## Choosing the strain along [010] under uniaxial stress for a wanted effective hole mass of Cu2BiSbS4 (P2_1/m)

Target: an effective hole mass of 1.05 mₑ for Cu2BiSbS4 (P2_1/m), within 0.03 mₑ. The strain along [010] under uniaxial stress is varied in PBE runs with VASP 6.6.1. We can run at -2.4, -1.2, 0 and +2.4 % only.

The first run, at 0 %, gives 1.29 mₑ.

That is too high, and one run does not show which way to go, so a second run follows at −2.4 %: 1.05 mₑ. This is within tolerance of the target, so the search ends.